Which of 10 crystals of space group Pm-3m has a volume per atom of 16.60 Å³, within 0.30 Å³? To find out, we calculate the volume per atom with PBEsol in the unnamed plane-wave code, one candidate at a time.

The table below gives the known mean atomic mass of each candidate.

| candidate | mean atomic mass (u) |
|---|---|
| Be | 9.01 |
| Mn3GeN | 50.29 |
| V | 50.94 |
| Mn3SnN | 59.51 |
| Mo | 95.95 |
| Ir3BBr | 133.47 |
| Mn3SnC | 59.11 |
| As | 74.92 |
| Ir | 192.22 |
| Mn3SiN | 41.38 |

For crystals of space group Pm-3m, earlier results show that the mean atomic mass and the volume per atom mostly rise together, so that a higher mean atomic mass goes with a larger volume per atom. We used this trend to pick the next candidate.

We start with Ir3BBr. Its volume per atom is 14.32 Å³. That lies below the target, so we move to Ir, which has a higher mean atomic mass of 192.22 u. The calculation gives 16.42 Å³. So this is the crystal that was sought, and the search ends at this point.